## Crystals that contain bismuth: screening by volume per atom

Which of 9 crystals that contain bismuth has a volume per atom of 16.50 Å³, within 0.90 Å³? The volume per atom is calculated with vdW-DF-C09 in SIESTA 5.4.2, one candidate at a time. Known values of mean atomic mass for all candidates:

```
candidate    structure  mean atomic mass (u)
BaBiO3             R-3                 78.86
PbBiSbTe4        I-4m2                149.76
BiSbTe3           C2/m                142.71
Ba2BiSbO6          R-3                 70.14
GeBi2Te2Se2        R3m                129.10
AlBiO3             R3c                 56.79
TiAl2Bi3O9      P4/mmm                 58.18
NiRuBi2          P-3m1                144.43
Li2BiSbS4         Pmma                 59.11
```

The candidates are crystals that contain bismuth. Earlier results for crystals that contain bismuth indicate that a higher mean atomic mass mostly comes with a larger volume per atom, and this guides which candidate is tried.

The first candidate is GeBi2Te2Se2, with a volume per atom of 29.78 Å³. Too high: the search moves to a lower mean atomic mass, choosing Ba2BiSbO6 (70.14 u). The result is 15.90 Å³. This matches the target of 16.50 Å³ within the tolerance, so the crystal is the one looked for.